Which of the 11 crystals of three elements has a longitudinal speed of sound within 0.20 km/s of 4.29 km/s? I calculated the candidates in turn with PET-OMat-S, using UPET.

For guidance, the table gives the known mean atomic mass of every candidate.

```
candidate	structure	mean atomic mass (u)
Y2CdSe4	spinel	86.59
HfWO4	Pc	71.05
Ga2InAs3	Imm2	79.84
CoRuSi4	P4/mmm	45.39
Si3SnC4	P-43m	31.38
Ti3Al2Mo	P-3m1	48.92
TiV3O8	Pmmm	27.39
FeCoPt2	Pmm2	126.23
FeCoO3	R-3	32.55
HfGe2N4	Cc	54.25
GaBN2	P3m1	27.14
```

Among crystals of three elements, a higher mean atomic mass has generally gone together with a lower longitudinal speed of sound in earlier results. The selection here is guided accordingly.

For the first candidate, FeCoPt2, the longitudinal speed of sound comes out as 3.85 km/s. Since the result is below the target, I chose a crystal with a lower mean atomic mass, namely Ga2InAs3 (79.84 u), which gave 4.32 km/s. This crystal is accordingly the one that was being looked for, and no further candidates need to be examined.